I looked for the biaxial strain in the (001) plane that brings the volume per atom of Mg2Si (antifluorite) to 20.50 Å³, within 0.04 Å³, using PBEsol in Quantum ESPRESSO 7.5. For reference, the setup only allows runs at -2.4, -1.6, -0.8 and 0 %.

Starting at -2.4 %, the result is 20.25 Å³. The current value is too low, and stretching a crystal usually gives it more volume. That makes -0.8 % the sensible next step. It gave 20.78 Å³.

Going by a straight line through the previous two points, the target should be near -1.65 %. At -1.6 %, the nearest setting on offer, the result is 20.51 Å³. Good enough, as it's inside the tolerance, and the search ends there.